Screening of crystals of space group I4/mmm that contain selenium for a given maximum zone-centre phonon frequency without LO shift

Which of 12 crystals of space group I4/mmm that contain selenium has a maximum zone-centre phonon frequency without LO shift of 177.29 cm⁻¹, within 5.00 cm⁻¹? Candidates are run in turn with PET-OMAD-S in UPET 0.3.1.

The volume per atom of each candidate is known from earlier calculations and is listed below.

| candidate | volume per atom (Å³) |
|---|---|
| Pb3SeS2 | 26.6 |
| Cd2SnSe3 | 23.6 |
| MgPb2SeS2 | 24.1 |
| Cd5Te4Se | 26.1 |
| SnPb4Se5 | 28.0 |
| Bi2SeO2 | 18.2 |
| KCu2Se2 | 20.6 |
| Zn3Te2Se | 21.4 |
| MgGe2SeS2 | 19.5 |
| BaCu2Se2 | 20.7 |
| MgSn2SeS2 | 22.8 |
| Pb3Te2Se | 31.9 |

Earlier results for crystals of space group I4/mmm that contain selenium show that those with a larger volume per atom mostly have a lower maximum zone-centre phonon frequency without LO shift. This guides the choice of candidates.

The first candidate is Pb3Te2Se. Its maximum zone-centre phonon frequency without LO shift comes out as 111.53 cm⁻¹.

Below target. The next candidate, SnPb4Se5, has a smaller volume per atom of 28.0 Å³ and returns 134.61 cm⁻¹.

A straight line through the last two results puts the target at a volume per atom of about 20.8 Å³. Of the remaining candidates, BaCu2Se2 (20.7 Å³) is nearest. It gives 175.31 cm⁻¹.

That matches the target of 177.29 cm⁻¹, so this crystal is the one sought. The search is complete after three runs.